Using the unnamed code at the PBEsol level, we looked for a crystal among 13 crystals of two elements whose maximum atomic spin moment is 1.1 μB, within 0.1 μB, one calculation at a time.

From earlier calculations, the candidates have the following densities of states near the Fermi level:

| candidate | DOS within 0.2 eV of the Fermi level (states/eV per atom) |
|---|---|
| VS2 (Imma) | 0.395 |
| Ni7Au (Fm-3m) | 1.680 |
| MnAl3 (Cu3Au type) | 0.522 |
| Co2W (cubic Laves) | 1.598 |
| ZrMn2 (cubic Laves) | 1.093 |
| VAu7 (Fm-3m) | 0.718 |
| TaCo2 (cubic Laves) | 1.399 |
| AlFe7 (I4/mmm) | 1.082 |
| FeCo (Imma) | 0.694 |
| TiGa2 (P6/mmm) | 0.891 |
| FeCo6 (R-3m) | 1.118 |
| CrP (P6_3/mmc) | 0.832 |
| TiAu (CsCl type) | 1.421 |

Among earlier results for crystals of two elements, those with a higher density of states near the Fermi level mostly have a smaller maximum atomic spin moment, which guides the choice here.

1. The first candidate is TaCo2, with a maximum atomic spin moment of 0.3 μB.
2. The value is too low, so the next candidate, ZrMn2, has a lower density of states near the Fermi level (1.093 states/eV per atom). It yields 0.8 μB.
3. A linear estimate from the last two points suggests a density of states near the Fermi level near 0.909 states/eV per atom. The closest remaining candidate is TiGa2, at 0.891 states/eV per atom, giving 0.3 μB.
4. The result for TiGa2 moved away from the target, against the rule of thumb, so the density of states near the Fermi level is not all that counts. The search continues. Since the value falls short, we chose MnAl3, with a lower density of states near the Fermi level of 0.522 states/eV per atom, and obtained 2.0 μB.
5. The last two results, taken on a straight line, point to a density of states near the Fermi level near 0.717 states/eV per atom. Next is VAu7, closest at 0.718 states/eV per atom. It gives 2.5 μB.
6. The rule of thumb fails for VAu7, whose result moved away from the target. Clearly the density of states near the Fermi level is not the whole story, and the search continues. Since the value is too high, the search moves to a higher density of states near the Fermi level. The next candidate is CrP, with 0.832 states/eV per atom. It gives 1.1 μB.

This is the crystal sought, so the search ends here.